At which strain along [100] under uniaxial stress does the minimum direct gap of V2O5 (P2_1/m) come to 3.440 eV, within 0.008 eV? Calculations with HSE06+D3(BJ), carried out in the unnamed code, are used to answer this. A run may be performed at each of the settings -1.2, 0, +1.2 and +2.4 %, but at no other setting.

At 0 %, the first calculation yields 3.343 eV.

This value is too low. Since a single run does not show in which direction to move, a second run is made at -1.2 %. It gives 3.290 eV.

Taking the last two runs and assuming a straight line, the target is expected near +2.2 %. The nearest possible setting is +2.4 %, and it gives 3.441 eV.

The target is thus met within the tolerance, and the search concludes after three runs.